Finding a crystal with a given estimated Vickers hardness among crystals that contain aluminium

The target is an estimated Vickers hardness of 5.4 GPa with a tolerance of 0.1 GPa, among 11 crystals that contain aluminium. Calculations use PBE in GPAW 26.7.0, one candidate at a time. Each candidate's formation energy is already available from earlier calculations, as shown here.

| candidate | structure | formation energy (eV/atom) |
|---|---|---|
| Al3SbAs2 | Imm2 | -0.36 |
| AlGaInAs3 | Imm2 | -0.34 |
| Al3As2P | Imm2 | -0.53 |
| Al2GaSb2As | I-4m2 | -0.25 |
| AlIn2P3 | I-4m2 | -0.37 |
| Al3InP4 | P-43m | -0.53 |
| AlGa5As6 | Cm | -0.37 |
| AlSb | wurtzite | -0.17 |
| Al2In2As3P | Pmm2 | -0.37 |
| Al3AsP2 | P3m1 | -0.58 |
| GaAl3As4 | P-43m | -0.45 |

Earlier calculations on crystals that contain aluminium show formation energies and estimated Vickers hardnesses mostly moving in opposite directions: a higher formation energy tends to come with a lower estimated Vickers hardness. The search relies on this.

The first candidate is GaAl3As4, with an estimated Vickers hardness of 6.0 GPa.

This is too high, so the next candidate has a higher formation energy: Al3SbAs2, at -0.36 eV/atom. It gives 5.4 GPa.

This is the crystal the search was looking for. It took two runs.